# Si2GeSnO8 (Cmm2): solving for the strain along [100] under uniaxial stress at a given volume per atom

Find the strain along [100] under uniaxial stress for which the volume per atom of Si2GeSnO8 (Cmm2) is 9.41 Å³, to within 0.01 Å³. The volume per atom comes from PBEsol calculations in ABINIT. The available settings are 0, +1.2, +2.4 and +3.6 %. There are no runs at any other setting.

The first calculation, at +3.6 %, yields 9.50 Å³. Current value: too high. The physics says that stretching a crystal usually gives it more volume, so the next setting is +2.4 %, and it yields 9.41 Å³. Inside the tolerance. The search finishes after two runs.